### Density of Al3Co2Ag2 (Cm) as a function of strain along [001] under uniaxial stress

Problem: find the strain along [001] under uniaxial stress at which the density of Al3Co2Ag2 (Cm) reaches 6.707 g/cm³ within 0.005 g/cm³. The density is calculated with PBE in VASP. Runs can be performed at -2, -1, 0, +1 and +2 %, and at no other setting.

The first run, at 0 %, gives 6.681 g/cm³.

The setting -1 % is chosen next, since the value so far is too low and stretching a crystal usually lowers its density. The calculation at -1 % gives 6.707 g/cm³. At -1 %, with 6.707 g/cm³, the target of 6.707 g/cm³ is met after two runs.